## Selecting from crystals that contain magnesium by Debye temperature

The question is which of 16 crystals that contain magnesium has a Debye temperature of 275.8 K within 10.0 K. To answer it, we calculate the Debye temperature with PET-MAD-S 1.6 in UPET 0.3.1, taking the candidates one by one.

The mean atomic mass of each candidate is known beforehand and is listed below.

| candidate | mean atomic mass (u) |
|---|---|
| Mg3ScAg4 (Im-3m) | 69 |
| MgHgS2 (P-4m2) | 72 |
| Mg2PCl (P3m1) | 29 |
| Mg4HgTe5 (R3m) | 94 |
| Mg3Zn6Cd3Se4S8 (Cm) | 57 |
| Mg4Te3S (P-4m2) | 64 |
| MgIn2O4 (spinel) | 45 |
| Mg4CuAu3Sn4 (P-43m) | 102 |
| Mg2ZnCd2Hg3Te8 (Cm) | 123 |
| Mg2Cd3Te3Se2 (Cm) | 93 |
| MgZnTeSe (Pmm2) | 74 |
| MgCuHg (Imma) | 96 |
| Mg4SiGe3N8 (P1) | 28 |
| Mg10AlTl (C2) | 40 |
| Mg3Sn (P6_3/mmc) | 48 |
| MgCd3Se2S2 (P3m1) | 73 |

Earlier results for crystals that contain magnesium show that those with a higher mean atomic mass mostly have a lower Debye temperature, and this guides our choice among the candidates.

The search opens with Mg4HgTe5, whose calculated Debye temperature is 164.5 K. As the last result is too low, we pick MgHgS2, whose mean atomic mass of 72 u is lower, and find 212.3 K. A straight line through the last two results puts the target at a mean atomic mass of about 43 u. Of the crystals left, MgIn2O4 comes nearest, with 45 u, and it gives 463.8 K. The straight line through the two most recent results reaches the target at a mean atomic mass of about 65 u. Choosing the nearest remaining crystal, Mg4Te3S with 64 u, we find 216.0 K. A linear estimate from the last two results places the target near a mean atomic mass of 59 u. Among those left, Mg3Zn6Cd3Se4S8 comes closest with 57 u, and the calculation gives 273.4 K. This crystal thus meets the target of 275.8 K within the tolerance, and the search is complete after five runs.